GaSe (P-6m2): finding the number of layers that gives the wanted minimum direct gap

Using LDA in VASP 6.6.1, I searched for the number of layers at which GaSe (P-6m2) has a minimum direct gap of 1.4 eV, to within 0.1 eV. Before these calculations I relaxed the structures with PBE+D3(BJ). The available runs cover 1, 2, 3 and 4 layers and nothing in between.

My first calculation is at 4 layers. It gives 0.9 eV. My first run used a setting at one end of the available range, and the value came out too low. That left only the settings on one side. I ran 3 layers next, and it gave 1.1 eV. Since the last step fell short, I continue to 1 layer and get 2.0 eV. The runs at 1 layer and 3 layers bracket the target. Next is 2 layers, between the two: 1.4 eV. This result meets the target within the tolerance, and four runs were enough.